Which of 15 arsenic-doped crystals has a maximum gap near the Fermi level of 0.98 eV, within 0.07 eV? The maximum gap near the Fermi level is calculated for one candidate at a time, with LDA in VASP 6.6.1. The following table gives the change in volume per atom of the candidates, as obtained in earlier calculations.

```
candidate   crystal structure                                                                defect  change in volume (%)
Y2O3                     R-3c                                            As-doped, cell of 30 atoms                 6.418
Si                    diamond                                            As-doped, cell of 32 atoms                -0.028
CeOs4P12                 Im-3                                            As-doped, cell of 34 atoms                 0.727
S                      P3_121  As-doped, +1.5% biaxial strain in the (0001) plane, cell of 24 atoms                -0.114
AlN                  wurtzite                                            As-doped, cell of 36 atoms                 4.772
Al2CS                     R3m    As-doped, −2% biaxial strain in the (0001) plane, cell of 28 atoms                 1.312
SrCaO2                   R-3m                                            As-doped, cell of 28 atoms                 5.844
Mg3SeS2                  C2/m   As-doped, +2% biaxial strain in the (11-20) plane, cell of 24 atoms                 0.143
AlGa4P5                   R3m                                            As-doped, cell of 30 atoms                 0.778
Zn4CdSe2S3                R3m                                            As-doped, cell of 30 atoms                -0.280
Mg3P2                    Ia-3                                            As-doped, cell of 40 atoms                 0.549
MgS                 rock salt                                            As-doped, cell of 32 atoms                 1.287
Al2Ga2SbP3                R3m                                            As-doped, cell of 32 atoms                -1.587
CsPt2Se3                 R-3m                                            As-doped, cell of 24 atoms                 0.402
Si2Ge                    P3m1                                            As-doped, cell of 36 atoms                 0.274
```

In earlier results for arsenic-doped crystals, the change in volume per atom and the maximum gap near the Fermi level mostly rise together: a larger change in volume per atom goes with a larger maximum gap near the Fermi level. This is used to select the next candidate. Starting with As-doped MgS, the maximum gap near the Fermi level is found to be 2.07 eV. This is too high, so a crystal with a smaller change in volume per atom is chosen next: As-doped Al2Ga2SbP3, with a change in volume per atom of -1.587 %. It gives 0.29 eV. A straight line through the last two results puts the target at a change in volume per atom of about -0.473 %. Of the remaining candidates, As-doped Zn4CdSe2S3 comes nearest (-0.280 %), and it gives 0.89 eV. According to a straight line through the last two points, the target lies at a change in volume per atom of about -0.084 %. The remaining candidate closest to this is As-doped S (-0.114 %), giving 1.00 eV. This agrees with the target of 0.98 eV within the tolerance, which identifies the crystal sought after four runs.